The target is a change in volume per atom of −5.2 % for MnB2 (P6/mmm), with a tolerance of 0.2 %. The pressure is varied, and each setting is calculated with PBEsol in GPAW 26.7.0. Only the values 5, 10, 15 and 20 GPa can be sampled in the calculations.

A first run at 5 GPa yields −1.9 %.
Run one used the outermost setting, and the value came out too high. The remaining settings are all on one side. The search moved to 10 GPa. This run gave −3.6 %.
A linear estimate from the last two runs puts the target near 14.7 GPa. The closest setting is 15 GPa. It gives −5.1 %.
This value is close enough to the target. The search is complete after three runs.